### Step by step: choosing the biaxial strain in the (0001) plane for a wanted volume per atom in SnS2 (CdI2 type)

Here we want to know what biaxial strain in the (0001) plane brings the volume per atom of SnS2 (CdI2 type) to 21.889 Å³, within a tolerance of 0.020 Å³. Each step is a calculation with LDA using VASP. In this tutorial, the only settings we can run are -1, -0.5, 0, +0.5 and +1 %.

To begin, a run at 0 % yields 21.744 Å³.

So far the value is too low. Since stretching a crystal usually gives it more volume, the next setting should lie on the side this points to, so we try +1 %. It gives 21.927 Å³.

Because the target sits between the values at 0 % and +1 %, the next setting is +0.5 %, which yields 21.839 Å³.

Neighbouring settings +0.5 % and +1 % bracket the target of 21.889 Å³, yet neither comes within the tolerance, so no setting works here. Of the two, +1 % comes closest, giving 21.927 Å³. Drawing a straight line between the two results, we would reach the target at about +0.78 %.